It was to be found which of 12 crystals of three elements reaches a maximum zone-centre phonon frequency without LO shift of 114 cm⁻¹, within 10 cm⁻¹. For this, the candidates were calculated one at a time with PET-OMat-S, using UPET. Listed below is the mean nearest-neighbour distance of each candidate, taken from earlier calculations.

```
candidate  structure  mean nearest-neighbour distance (Å)
MgOsO3           R-3                                 2.00
FeCoPd2         Pmm2                                 2.62
Zn3Cd3As4      P-42m                                 2.65
Ti3WSi4         Pmm2                                 2.62
Ca3SiSe         P3m1                                 2.97
NbWSi          P-62m                                 2.58
MnAu2Sn      Heusler                                 2.91
Cu2BiSb        P-6m2                                 2.66
MnCdTe2        P-3m1                                 2.95
TaReW2         F-43m                                 2.77
GaRu2Bi         P2_1                                 2.60
MnCuTe2        P-3m1                                 2.80
```

For crystals of three elements, a larger mean nearest-neighbour distance has been found in earlier results to go mostly with a lower maximum zone-centre phonon frequency without LO shift. The choice was guided by this.

The search was started with Cu2BiSb, which gave 193 cm⁻¹. To bring the result down, TaReW2 was taken next, as its mean nearest-neighbour distance of 2.77 Å is larger. It gave 182 cm⁻¹. Too high a result was obtained, and the next candidate, MnAu2Sn, was picked for its larger mean nearest-neighbour distance of 2.91 Å. Its result is 121 cm⁻¹. The search ended with MnAu2Sn: its value of 121 cm⁻¹ meets the target, after three runs.